Which strain along [0001] under uniaxial stress gives Mo2TeSe3 (P3m1) the desired uniaxial stress

For Mo2TeSe3 (P3m1), we search for the strain along [0001] under uniaxial stress that gives a uniaxial stress of 0.82 GPa within 0.10 GPa. The runs use LDA in SIESTA 5.4.2. Calculations are available only at -1.5, -0.75, +0.75 and +1.5 %.

The search begins at -0.75 %, with a result of -0.51 GPa. Because more stretching needs more tensile stress, a result that is too low points to +0.75 %. That setting gives 0.45 GPa. The last two runs suggest, by a straight line, about +1.33 %. The closest setting we can use is +1.5 %. It yields 0.84 GPa. The target is reached within the tolerance. In total, three runs were made.